For GaN (wurtzite) we ask which strain along [1-100] under uniaxial stress gives a volume per atom of 11.49 Å³ within 0.01 Å³. The answer comes from a series of PBEsol+D3 calculations carried out in SIESTA. Keep in mind that runs are possible only at -2.4, -1.2, 0, +1.2 and +2.4 %.

We begin with 0 %, which gives 11.36 Å³. The value so far is too low. Since stretching a crystal usually gives it more volume, the next run uses +1.2 %, which gives 11.43 Å³. From the last two runs, a straight line suggests +2.2 %. We take the nearest available setting, +2.4 %, and obtain 11.50 Å³. Since this lies within the tolerance, we stop here.